Among 10 crystals of space group P3m1, the search looks for a band gap of 0.364 eV, within 0.040 eV. Each candidate is calculated in turn with PBE+D4 in CP2K 2026.2. Before these calculations, each structure was relaxed with PBEsol. The mean atomic mass of each candidate is already known:

| candidate | mean atomic mass (u) |
|---|---|
| InAlN2 | 42.45 |
| CuAgCl2 | 60.58 |
| Ga6PN5 | 43.28 |
| GaIn3As4 | 89.23 |
| Zn2Hg2TeSe2S | 106.19 |
| SiC | 20.05 |
| In6PN5 | 65.83 |
| AlGaIn6N8 | 56.11 |
| Ga2InSb2As | 95.45 |
| GaBP2 | 35.62 |

Guide for crystals of space group P3m1, from earlier results: a higher mean atomic mass mostly comes with a smaller band gap.

The search starts with Ga6PN5, which gives 0.000 eV.

Too low, so next is SiC, with its lower mean atomic mass (20.05 u). It comes out at 1.937 eV.

Joining the last two results by a straight line points to a mean atomic mass of about 38.91 u. Among the rest, GaBP2, at 35.62 u, is closest. Its result is 0.339 eV.

This is the crystal the search was for, and no further candidate is checked.